Among 12 films with (001) faces that contain oxygen, one is to be found whose electron affinity equals 5.994 eV within a tolerance of 0.200 eV. The candidates are calculated one after another, with HSE06@PBE in GPAW 26.7.0. The crystal structures had been relaxed with PBE before these calculations were made.

Earlier calculations provide the band gap for every candidate, as given in the following table.

| candidate | crystal structure | film | band gap (eV) |
|---|---|---|---|
| AlPO4(001) | P2_1 | 13.5 Å | 6.4 |
| TaNO(001) | P2_1/c | 7.7 Å | 3.2 |
| GeSnO4(001) | I4_1/a | 5.5 Å | 2.8 |
| Li2SO4(001) | P2_1/c | 8.0 Å | 7.4 |
| MgGeO3(001) | C2/m | 11.9 Å | 4.2 |
| Ga2Ge2O7(001) | C2/c | 13.9 Å | 4.4 |
| ZrSiO4(001) | I4_1/a | 8.0 Å | 6.1 |
| SnO2(001) | rutile | 9.7 Å | 2.0 |
| ZrO2(001) | – | 14 Å, O at the surface | 5.0 |
| Al2O3(001) | C2/m | 22.0 Å | 4.6 |
| ZrSO(001) | P2_13 | 11.5 Å | 3.2 |
| ZrGeSO3(001) | – | 11 Å, S at the surface | 2.4 |

Earlier results for films with (001) faces that contain oxygen show a tendency for a larger band gap to go with a smaller electron affinity, and this tendency guides the search. Al2O3(001) is calculated first. The result is 3.291 eV. Since the result falls short of the target, the next candidate should have a smaller band gap. SnO2(001) is chosen (2.0 eV), and 5.863 eV is obtained. Since the target of 5.994 eV is met within the tolerance, this crystal is taken as the answer.